One at a time, 8 crystals of the CdI2 type are calculated with PBEsol in GPAW until one reaches a c-axis product of resistivity and mean free path of 8.41 ×10⁻¹⁶ Ω m², within 0.30 ×10⁻¹⁶ Ω m².

From earlier calculations, the candidates have the following Fermi velocities:

| candidate | mean Fermi velocity (×10⁵ m/s) |
|---|---|
| TaW2 | 7.77 |
| IrRu2 | 6.03 |
| Ta2Ge | 3.90 |
| TiW2 | 3.77 |
| RhRu2 | 5.46 |
| V2B | 3.04 |
| PtRu2 | 5.21 |
| Ta2B | 4.02 |

For crystals of the CdI2 type, earlier results show Fermi velocity and c-axis product of resistivity and mean free path mostly moving in opposite directions. A higher Fermi velocity therefore points to a smaller c-axis product of resistivity and mean free path.

For V2B, the first candidate, the c-axis product of resistivity and mean free path comes out as 13.88 ×10⁻¹⁶ Ω m². Too high, so the search moves to a higher Fermi velocity and takes PtRu2 (5.21 ×10⁵ m/s), which yields 8.17 ×10⁻¹⁶ Ω m². The search ends here. This crystal meets the target of 8.41 ×10⁻¹⁶ Ω m².